To find which of 11 crystals of space group R-3m came to a Fermi velocity of 1.947 ×10⁵ m/s, within 0.300 ×10⁵ m/s, candidates were calculated singly in VASP with SCAN. The crystal structures had been relaxed with PBE before these calculations.

For all candidates, the mean atomic mass was known beforehand:

| candidate | mean atomic mass (u) |
|---|---|
| LiAu | 102.0 |
| RuMo | 98.5 |
| NiPd | 82.6 |
| AuPd3 | 129.1 |
| YTaS2 | 83.5 |
| Ag3Au | 130.1 |
| MgFeO2 | 28.0 |
| Fe2SO | 39.9 |
| ZrVC2 | 41.5 |
| TaMo | 138.4 |
| ZrWC2 | 74.8 |

For crystals of space group R-3m, earlier results indicated that the Fermi velocity was mostly higher where the mean atomic mass was higher. This rule guided the search. First, RuMo was taken, giving a Fermi velocity of 5.622 ×10⁵ m/s. To bring the value down, ZrWC2 was calculated next, its mean atomic mass being 74.8 u and thus lower. The result was 6.250 ×10⁵ m/s. Against expectation, ZrWC2 moved the result away from the target, showing that the mean atomic mass did not settle the matter. A candidate with a lower mean atomic mass was needed because the result was too high. MgFeO2, with 28.0 u, gave 2.000 ×10⁵ m/s. This crystal matched the target of 1.947 ×10⁵ m/s, and the search was ended after three runs.